The question addressed here is which of 10 crystals that contain gallium has a minimum direct gap of 0.6 eV, within 0.1 eV. The minimum direct gap is calculated with PBE in CP2K for one candidate at a time. Structural relaxation had been performed earlier with PBEsol, and the resulting crystal structures were used as they were. The mean atomic mass of each candidate is already known and is listed in the table below.

```
candidate      structure  mean atomic mass (u)
ScGaCu2O4           C2/m                 38.22
GaIn2N3           I4/mmm                 56.90
Sc2Zn2AlGaO8          Pm                 31.81
ScGaP2O8             P-4                 25.38
Al2Ga4AsP5          Pmm2                 46.89
Ga3Fe           P4_2/mnm                 66.25
GaIn2N3            P-3m1                 56.90
SrGa2O4               Cc                 41.58
Lu4ScAl2GaO12         R3                 53.03
Ga5C3N            P6_3mc                 44.30
```

Earlier results for crystals that contain gallium show that those with a higher mean atomic mass mostly have a smaller minimum direct gap, and this trend guides the choice of candidates.

The search opens with GaIn2N3 (I4/mmm), for which the minimum direct gap comes to 0.9 eV. Since this is too high, a crystal with a higher mean atomic mass is taken next: Ga3Fe, with a mean atomic mass of 66.25 u, which gives 0.6 eV. This crystal thus meets the target of 0.6 eV, which concludes the search.